For CdS (zinc blende), the task is to find the biaxial strain in the (001) plane at which the volume per atom comes to 25.05 Å³, give or take 0.03 Å³. The runs were done with PBEsol in VASP. One thing to be aware of is that the setting cannot be varied freely. Runs are possible at 0, +1.5, +3 and +4.5 % and at no other values.

At +1.5 %, the starting point, the result is 24.97 Å³.

The current result is too low, and stretching a crystal usually gives it more volume. Putting those two together, the next setting to try was +3 %. It gave 25.10 Å³.

Neither +1.5 % nor +3 % gives a value within the tolerance, although the target of 25.05 Å³ lies between their results and they are adjacent settings. The closest is +3 %, with 25.10 Å³. A linear estimate places the target at about +2.4 %.